Data for WMo3Se2S6 (Cm): density against pressure

Calculations with r2SCAN+D3(BJ) in VASP were used to determine the pressure at which the density of WMo3Se2S6 (Cm) reaches 6.552 g/cm³, within 0.050 g/cm³. No settings other than 0, 1.5, 3 and 6 GPa were considered in the calculations.

The first run, at 0 GPa, gives 6.133 g/cm³.

The next run used 1.5 GPa, which gave 6.314 g/cm³. This setting was chosen on the side indicated by physics, since pressure raises the density and the preceding value was too low.

The last two runs, joined by a straight line, place the target at about 3.5 GPa. At 3 GPa, the nearest setting available, 6.458 g/cm³ is obtained.

The last step did not go far enough, although in the right direction. The next run is made at 6 GPa, yielding 6.692 g/cm³.

Between the neighbouring settings 3 GPa and 6 GPa the result passes through the target 6.552 g/cm³, but neither setting gives a value within the tolerance. A straight line through the two results meets the target at about 4.2 GPa. The closer setting is 3 GPa, with 6.458 g/cm³.